# Finding the biaxial strain in the (0001) plane that gives MgCdGeSnO6 (R3) a chosen minimum direct gap

Using PBEsol in GPAW 26.7.0, we vary the biaxial strain in the (0001) plane for MgCdGeSnO6 (R3) until its minimum direct gap comes to 1.734 eV, within 0.020 eV. Only the settings -3, -1.5, 0, +1.5 and +3 % are available for runs.

The search begins with a run at 0 %, which gives 1.654 eV. We are below the target and cannot yet tell which way to move, so we run at −3 %. The result is 1.790 eV. From the last two runs, a linear estimate places the target at about −1.8 %. At −1.5 %, the nearest available setting, we obtain 1.744 eV. This is within the tolerance, so the search ends here.

The runs described above are listed here in the sequence in which they were done.

```
strain (%)  minimum direct gap (eV)
0                             1.654
−3                            1.790
−1.5                          1.744
```